Maximum zone-centre phonon frequency without LO shift of crystals of the CsCl type that contain nickel: locating a target value

Search among 15 crystals of the CsCl type that contain nickel for a maximum zone-centre phonon frequency without LO shift of 486 cm⁻¹, within 7 cm⁻¹. Each candidate is calculated separately with PET-OMat-S, using UPET. Earlier calculations give the volume per atom for each candidate, as listed below.

```
candidate  volume per atom (Å³)
TiNi                     13.560
NiSi                     11.246
NiGe                     13.114
FeNi                     11.447
AlNi                     12.016
NiCu                     11.239
NiPd                     13.167
NiB                       7.937
ZnNi                     12.019
MnNi                     12.351
CoNi                     10.945
GaNi                     12.355
NiRu                     12.331
NiW                      13.484
BeNi                      8.820
```

In earlier results for crystals of the CsCl type that contain nickel, the volume per atom and the maximum zone-centre phonon frequency without LO shift mostly move in opposite directions: a larger volume per atom, a lower maximum zone-centre phonon frequency without LO shift. This trend guides the search among the candidates. The first candidate is NiSi. Its maximum zone-centre phonon frequency without LO shift comes out at 223 cm⁻¹. Too low. Next is a crystal with a smaller volume per atom, namely BeNi (8.820 Å³), which gives 487 cm⁻¹. The tolerance is met, and the search ends with this crystal.